The task is to find, among 10 crystals that contain cobalt, a crystal with a maximum zone-centre phonon frequency without LO shift of 371.50 cm⁻¹, within 10.00 cm⁻¹. Candidates are calculated one at a time with PBEsol in VASP. Previously calculated values of volume per atom are as follows.

| candidate | structure | volume per atom (Å³) |
|---|---|---|
| Al2CoCu | P2/m | 12.488 |
| LiCoO2 | R-3m | 7.892 |
| NbCoIrRu | Pmmm | 13.540 |
| CoNiPt | P3m1 | 12.282 |
| Ta2CoRu | P4/mmm | 14.696 |
| In2CoNi | P4/mmm | 14.778 |
| CoIrSi2 | P4/mmm | 11.756 |
| CoNiSiGe | P4mm | 11.837 |
| Co2Sb | P4/nmm | 13.797 |
| CoNiPd | P3m1 | 11.996 |

Among crystals that contain cobalt, those with a larger volume per atom have mostly had a lower maximum zone-centre phonon frequency without LO shift in earlier results, and the search uses this as a guide. For CoIrSi2, the first candidate, the maximum zone-centre phonon frequency without LO shift comes out as 454.21 cm⁻¹. Too high. Moving to a larger volume per atom, the next candidate is NbCoIrRu (13.540 Å³), with a result of 214.32 cm⁻¹. From a straight line through the last two results, the target corresponds to a volume per atom of about 12.371 Å³. The nearest candidate left is CoNiPt, with 12.282 Å³. It gives 281.59 cm⁻¹. With the result too low, the search turns to a smaller volume per atom. CoNiSiGe, with 11.837 Å³, gives 374.40 cm⁻¹. This lies inside the tolerance, which identifies this crystal as the one sought.